# Finding the pressure at which Ni3Si (Cu3Au type) reaches a given volume per atom

Aim: find the pressure at which Ni3Si (Cu3Au type) has a volume per atom of 10.29 Å³ (tolerance 0.01 Å³). Method: PET-MAD-S 1.6, run in UPET 0.3.1. The available settings are 0, 1.5, 3 and 6 GPa. No runs are possible between or beyond them.

Starting at 6 GPa gives 10.14 Å³.

3 GPa next, because the value is too low and pressure lowers the volume per atom. Result: 10.27 Å³.

Not there yet, though the trend is right. The run at 1.5 GPa gives 10.33 Å³.

Result: no setting found. 1.5 GPa and 3 GPa bracket the target of 10.29 Å³ but both miss it by more than the tolerance, and no setting lies between them. Best is 3 GPa (10.27 Å³). Linear estimate for the target: about 2.5 GPa.